This section looks at the mean nearest-neighbour distance of GaInBiAs (P3m1). We look for the biaxial strain in the (11-20) plane where it equals 2.550 Å, within 0.003 Å. All runs use LDA in GPAW 26.7.0. Only the following settings are possible for the runs: -1, 0, +1 and +2 %.

The first result, at +2 %, is 2.576 Å.

The value so far is too high. We know that stretching a crystal usually moves its atoms apart. So the next run used 0 %. It gave 2.555 Å.

The result moved toward the target but fell short. We take a further step, to −1 %, and get 2.542 Å.

Between −1 % and 0 % there is no other setting. The target of 2.550 Å lies between their results, but neither is within the tolerance. The closest is 0 %, with 2.555 Å. A linear estimate gives about −0.4 %.